Finding the biaxial strain in the (10-10) plane that gives SiO2 (P6_222) a chosen strain normal to the plane

Using MACE-MPA-0 in MACE, we look for the biaxial strain in the (10-10) plane that brings the strain normal to the plane of SiO2 (P6_222) to -0.929 %, within 0.200 %. We restrict the search to -2, -1, +1 and +2 %, since these are the only settings at which a run is possible.

The first run, at +2 %, gives -2.030 %.

The last value is too low, and a crystal that is stretched in a plane usually gets thinner across it. So we step to +1 %, where the calculation returns -1.018 %. The result matches -0.929 % within the tolerance, which ends the search.